Adjusting biaxial strain in the (0001) plane to reach a set strain normal to the plane in Ga4Se3S (R3m)

The aim was to find the biaxial strain in the (0001) plane at which the strain normal to the plane of Ga4Se3S (R3m) reached -0.388 %, within 0.090 %. Calculations with BLYP+D3(BJ) in SIESTA 5.4.2 were used to answer this. Only the settings -1.6, -0.8, +0.8 and +1.6 % were available for the runs.

Starting at -1.6 %, the calculated value was 0.954 %. The current value was too high, and a crystal that is stretched in a plane usually gets thinner across it. Accordingly, -0.8 % was chosen as the next setting. Its run gave 0.454 %. A straight line through the last two runs reached the target at about +0.55 %. The nearest setting available was +0.8 %, which gave -0.422 %. With the result within the tolerance around the target of -0.388 %, the search was complete after three runs.